Setting the density of Rh (fcc) by share of Rh replaced by Cu

We want the share of Rh replaced by Cu at which Rh (fcc) has a density of 12.6 g/cm³, give or take 0.2 g/cm³. I used PET-OMAD-S in UPET 0.3.1 to find it. The runs are limited to 0, 25, 50, 75 and 100 %.

At 100 %, the first result is 9.3 g/cm³.

My first run sat at the very end of the available settings. Its value came out too low. So the search can only move in one direction. I ran 75 % next. The result is 10.2 g/cm³.

A linear estimate through the last two runs points to about 8 %. 0 % is the nearest setting available, and it gives 12.7 g/cm³.

This one is within the tolerance. The search is finished.